This search covers 14 crystals that contain chlorine. It seeks a formation energy of -1.37 eV/atom (tolerance 0.08 eV/atom) and calculates it with PBEsol+D3 in GPAW for one candidate at a time.

For each candidate, the mean nearest-neighbour distance from earlier calculations is as follows.

| candidate | mean nearest-neighbour distance (Å) |
|---|---|
| CsCdCl3 (cubic perovskite) | 2.804 |
| CuSbCl4 (P2/m) | 2.484 |
| CsSrCl3 (cubic perovskite) | 3.017 |
| LiSe2ClO2 (Imm2) | 1.836 |
| BeBrCl (Ima2) | 2.079 |
| LiS2ClO2 (Imm2) | 1.755 |
| Be2Br3Cl (Cm) | 2.106 |
| NaClF2 (R-3m) | 1.963 |
| AlGaCl6 (C2) | 2.326 |
| KClF2 (R-3m) | 2.080 |
| Cs2CdPbCl6 (Fm-3m) | 2.846 |
| CsZnCl3 (cubic perovskite) | 2.674 |
| RbClF2 (R-3m) | 2.108 |
| AlCl3 (C2/m) | 2.318 |

Earlier results show a pattern for crystals that contain chlorine. Those with a larger mean nearest-neighbour distance mostly have a lower formation energy, which guides the next pick. The first candidate is CsSrCl3. Its formation energy comes out at -2.48 eV/atom. Below the target. A smaller mean nearest-neighbour distance is tried with AlGaCl6 (2.326 Å), which gives -1.47 eV/atom. A straight line through the last two results puts the target at a mean nearest-neighbour distance of about 2.258 Å. Of those left, AlCl3 comes nearest (2.318 Å) and gives -1.69 eV/atom. This runs against the rule of thumb: AlCl3 lands further from the target. Mean nearest-neighbour distance is not the only factor. To bring the value up, RbClF2 follows, whose mean nearest-neighbour distance of 2.108 Å is smaller. Result: -1.83 eV/atom. The rule of thumb fails for RbClF2, whose result moved off target. Since mean nearest-neighbour distance is not all that counts, more candidates follow. To bring the value up, LiSe2ClO2 follows, whose mean nearest-neighbour distance of 1.836 Å is smaller. Result: 0.18 eV/atom. A linear estimate gives a mean nearest-neighbour distance of about 2.046 Å. The closest remaining candidate is BeBrCl, at 2.079 Å, with -1.36 eV/atom. The match to -1.37 eV/atom identifies this crystal as the one sought. Six runs were made in all.